Finding a crystal with a given mean nearest-neighbour distance among crystals that contain silicon

Below, 14 crystals that contain silicon are examined one at a time until one has a mean nearest-neighbour distance within 0.0300 Å of 2.5008 Å. Each mean nearest-neighbour distance is calculated with r2SCAN in VASP 6.6.1.

The mean atomic mass of each candidate is already known and is listed below.

| candidate | mean atomic mass (u) |
|---|---|
| SiSn3 (P3m1) | 96.1 |
| Zn2Si2GeO8 (C2/m) | 29.8 |
| ScAl2SiNO (R-3m) | 26.2 |
| Mg3Si2GeSb6 (P31m) | 77.7 |
| Ag2SiPbO4 (P-6m2) | 64.4 |
| NbMoSiC (Pmm2) | 57.2 |
| Si6SnC (P-42m) | 37.4 |
| SiGe2Sn (P6_3mc) | 73.0 |
| SrAuSi3 (I4mm) | 73.8 |
| TiNi3Si3Ge (Pm) | 47.6 |
| Si3Ge4Sn3 (Cm) | 73.1 |
| SiGeSn2O8 (Pmmm) | 38.8 |
| Ti2SiGe3 (Pc) | 57.0 |
| SiSe2 (rutile) | 62.0 |

Among crystals that contain silicon, a higher mean atomic mass has mostly gone with a larger mean nearest-neighbour distance in earlier results. We use this to pick the next candidate.

We start with Ag2SiPbO4. Its mean nearest-neighbour distance is 2.0199 Å.

Since the value falls short of the target, SiSn3 was taken next because of its higher mean atomic mass of 96.1 u. The result is 2.6747 Å.

Since the result exceeds the target, the next choice is Mg3Si2GeSb6, whose mean atomic mass of 77.7 u is lower. It yields 2.6253 Å.

The result lies above the target, so the search moves to a lower mean atomic mass. SiGe2Sn, at 73.0 u, gives 2.4820 Å.

That is within tolerance: SiGe2Sn gives 2.4820 Å. The search is finished after four runs.